This search covers 8 crystals that contain chlorine. The goal is a band gap of 3.21 eV within 0.20 eV, and we calculate candidates one at a time using HSEsol in VASP. All calculations start from structures relaxed with LDA. The following table gives the known mean atomic mass of each candidate.

```
candidate   structure  mean atomic mass (u)
K3ICl2          P-6m2                  52.5
Cs2SnCl6        Fm-3m                  66.4
RbKCl2         P4/mmm                  48.9
NaICl2           R-3m                  55.2
LiICl2           R-3m                  51.2
Li6MgCl8        Fm-3m                  23.3
CsICl2           R-3m                  82.7
RbNaPb2Cl6     P4/mmm                  73.6
```

For crystals that contain chlorine, earlier calculations suggest that the mean atomic mass and the band gap tend to move in opposite directions: a higher mean atomic mass mostly means a smaller band gap. That guides which candidate to try. Our first calculation is for K3ICl2 and gives 4.47 eV. The result is too high, so the next mean atomic mass should be higher. Cs2SnCl6 has 66.4 u. It gives 3.79 eV. A straight line through the last two results puts the target at a mean atomic mass of about 78.3 u. Of the candidates left, CsICl2 comes nearest (82.7 u), and it gives 3.23 eV. That matches the target of 3.21 eV, and the search ends after three runs.